## Search over biaxial strain in the (11-20) plane for a target volume per atom of In6SbAs5 (P3m1)

The aim was to find the biaxial strain in the (11-20) plane at which the volume per atom of In6SbAs5 (P3m1) reached 29.11 Å³, within 0.08 Å³. Each run was a PET-OMat-S calculation in UPET 0.3.1. The settings open to the runs were limited to -4.5, -3, -1.5 and 0 %.

A first run was made at 0 %, giving 30.77 Å³. At this point the result was too high. It is known that stretching a crystal usually gives it more volume, so the search moved to −3 %. This gave 29.62 Å³. The straight line through the two latest points met the target at about −4.3 %. At −4.5 %, the nearest available setting, the result was 29.10 Å³. That value was close enough to 29.11 Å³, and the search stopped there, having taken three runs.